### Search over pressure for a target mean nearest-neighbour distance of CuSbSe2 (R3m)

Calculations with MACE at the MACE-MPA-0 level are used to find the pressure at which CuSbSe2 (R3m) has a mean nearest-neighbour distance of 2.5092 Å ± 0.0020 Å. Runs exist for 0, 0.5, 1 and 2 GPa only. Other settings are not covered.

The first run, at 0 GPa, gives 2.5242 Å. Value so far: too high. Physically, pressure usually brings the atoms closer together. The search therefore moves to 0.5 GPa, with the result 2.5145 Å. The last two runs, joined by a straight line, give an estimate of 0.77 GPa. At 1 GPa, the nearest setting available, the result is 2.5054 Å. The target 2.5092 Å is bracketed but not met. The results for 0.5 GPa and 1 GPa, two neighbouring settings, both miss the tolerance. 1 GPa is the closer of the two, with 2.5054 Å. A linear fit through both results meets 2.5092 Å at about 0.79 GPa.